# Locating the biaxial strain in the (0001) plane at which ZnS (P6_3mc) attains a given band gap

The task is to find the biaxial strain in the (0001) plane that brings the band gap of ZnS (P6_3mc) to 3.134 eV within 0.008 eV. To this end, calculations were performed with HSE03 in VASP. Before the present calculations, PBEsol had been used to relax the crystal structures. It should be noted that results can be obtained only at -0.8, 0, +0.8 and +1.6 %.

The initial run was made at 0 % and produced 3.285 eV.

To determine the direction of change, given that the value is too high, a second run was made at +1.6 %. It produced 3.135 eV.

This lies within the tolerance of the target, and the search is concluded after two runs.